The task is to find, among 14 crystals that contain gallium, one with a maximum zone-centre phonon frequency without LO shift of 765.55 cm⁻¹, within 30.00 cm⁻¹. Candidates are calculated one by one with PET-OMAD-S in UPET 0.3.1.

The bulk modulus of every candidate has been calculated before. These values appear in the table.

\begin{tabular}{lrr}
\hline
candidate & structure & bulk modulus (GPa) \\
\hline
AlGa3Sb2P2 & Pmm2 & 62.22 \\
Ga13Ge2 & R-3m & 42.72 \\
Ga3AlAs4 & R3m & 64.56 \\
SrLi3GaTe4 & P-43m & 30.88 \\
AlGaIn6P8 & Pm & 68.60 \\
Sc3Al3Ga2N8 & Cmm2 & 169.25 \\
GaSb & zinc blende & 47.97 \\
Ga3BSbP3 & Pmm2 & 83.64 \\
GaCuTeSe & Cc & 59.00 \\
ScAl2GaN4 & P3m1 & 175.18 \\
Ga3Cu2 & P-3m1 & 83.70 \\
GaBN2 & P3m1 & 241.08 \\
Sr6GaAs5 & P6\_3/mcm & 30.08 \\
GaBPN & P3m1 & 159.74 \\
\hline
\end{tabular}

Earlier results for crystals that contain gallium show that a higher bulk modulus mostly goes with a higher maximum zone-centre phonon frequency without LO shift. This guides the choice among these candidates.

The first candidate is Ga3BSbP3. Its maximum zone-centre phonon frequency without LO shift comes out at 576.48 cm⁻¹. Below target. We move to a higher bulk modulus and calculate Sc3Al3Ga2N8, at 169.25 GPa. This gives 734.66 cm⁻¹. By a linear estimate, the target corresponds to a bulk modulus of about 185.97 GPa. Among those left, ScAl2GaN4 (175.18 GPa) is closest. The calculation gives 780.44 cm⁻¹. This crystal is the one we were looking for. The search ends after three runs.